The task here is to find the pressure at which the lattice parameter c of SnO2 (rutile) comes to 3.217 Å, within 0.001 Å. We answer it by calculation with PBEsol in Quantum ESPRESSO 7.5. Only a discrete set of settings can be examined here, namely 0, 1.5, 3 and 6 GPa.

At 0 GPa, the starting point, the result is 3.221 Å. The value so far is too high. Since pressure usually shortens the lattice parameters, the next setting lies on the side that corrects this, and it is 1.5 GPa. It gives 3.217 Å. That is within the tolerance, and the search stops here.